At what share of Mg replaced by Zn does the mean nearest-neighbour distance of Mg2GeO4 (spinel) reach 1.8748 Å, to within 0.0004 Å? We answer this with calculations using PBEsol in Quantum ESPRESSO. The setting cannot be varied freely here, because results can be obtained at 0, 25, 50, 75 and 100 % and at no other values.

Our first run is made at 25 %, and it gives 1.8696 Å. That lies too low, but with only one result we cannot yet tell which way to move. A second run at 0 % gives 1.8691 Å.

That moved away from the target, so the next run is at 75 %, on the opposite side, and yields 1.8746 Å. The result lies within the tolerance, and the search for 1.8748 Å is complete after three runs.